Target: a maximum atomic spin moment of 2.703 μB, within 0.080 μB, among 13 crystals that contain chromium. Each candidate is calculated in turn with LDA in SIESTA 5.4.2. Below are the candidates with their mean nearest-neighbour distance, obtained in earlier calculations.

| candidate | mean nearest-neighbour distance (Å) |
|---|---|
| MgCr2S4 (spinel) | 2.3722 |
| Cr2SbTe2 (P6_3/mmc) | 2.6538 |
| MgCrO2 (R-3m) | 2.0591 |
| MnCr3Se4 (P2/m) | 2.5377 |
| CrCdTe2 (R3m) | 2.6802 |
| Cr2TeSe (P4mm) | 2.4549 |
| VCrTe4 (P2/m) | 2.6613 |
| CrAgP2Se6 (C2) | 2.3156 |
| CrSb (NiAs type) | 2.6759 |
| CrBiO3 (R3c) | 2.0253 |
| CrPbO3 (cubic perovskite) | 2.0564 |
| Cr2O3 (R-3c) | 1.9105 |
| CrAuS2 (R-3m) | 2.3091 |

As earlier results for crystals that contain chromium show, a larger mean nearest-neighbour distance usually means a larger maximum atomic spin moment. Candidates are chosen with this in mind. A first calculation for CrAgP2Se6 returns 2.806 μB. The value is above target. A smaller mean nearest-neighbour distance should help, so CrAuS2 (mean nearest-neighbour distance 2.3091 Å) was run next and gives 2.709 μB. Target of 2.703 μB met. This crystal is the one the search was after.